Which biaxial strain in the (0001) plane gives GaInSeS (P3m1) a volume per atom of 25.70 Å³, within 0.10 Å³? This is determined with PBE+D3(BJ) in GPAW 26.7.0. The settings open to calculation are -3, -1.5, 0, +1.5 and +3 %, and no others.

First run at +3 %: 26.17 Å³.
The value so far is too high. Since stretching a crystal usually gives it more volume, the next run uses 0 %, which gives 25.24 Å³.
By a straight line through the last two runs, the target lies near +1.5 %. At +1.5 %, the nearest available setting, the result is 25.72 Å³.
That is close enough to the target, so the search stops here.

For reference, the complete sequence of runs is tabulated below.

| strain (%) | volume per atom (Å³) |
|---|---|
| 3 | 26.17 |
| 0 | 25.24 |
| 1.5 | 25.72 |